The question was which of 11 crystals of three elements has a volume per atom of 13.8 Å³, within 0.6 Å³. We calculated the volume per atom for one candidate at a time with PBE in VASP. The table below gives the known mean atomic mass of each candidate.

| candidate | mean atomic mass (u) |
|---|---|
| Al3RhRu2 (P-3m1) | 64.3 |
| Hf9Mn4P (P6_3/mmc) | 132.7 |
| ZnWO4 (P2/c) | 52.2 |
| SiGe3O8 (Pmmm) | 31.2 |
| NdSiGe (Imma) | 81.7 |
| Nd2Mn12As7 (P-3) | 70.1 |
| Al7Co4Pt (Pmmm) | 51.6 |
| Ge3Sn4C (Pm) | 88.1 |
| Tb3ZnFe3 (Cmcm) | 101.4 |
| NdGaNi (Pnma) | 90.9 |
| BaSnS2 (P2_1/c) | 80.0 |

The choice followed earlier results for crystals of three elements, in which a higher mean atomic mass was mostly accompanied by a larger volume per atom.

The search began with Hf9Mn4P. Its volume per atom was 18.1 Å³.

Since the result was too high, we chose NdGaNi, with a lower mean atomic mass (90.9 u). Its result was 19.3 Å³.

Against the rule of thumb, NdGaNi took the result further from the target. The mean atomic mass alone did not decide it, and we continued. Since the result was too high, we chose Nd2Mn12As7, with a lower mean atomic mass (70.1 u). Its result was 15.3 Å³.

Following a straight line through the last two points, we aimed for a mean atomic mass of about 62.3 u. The nearest remaining crystal, Al3RhRu2 at 64.3 u, gave 13.5 Å³.

It was within the tolerance, so this crystal was the one sought and the search stopped.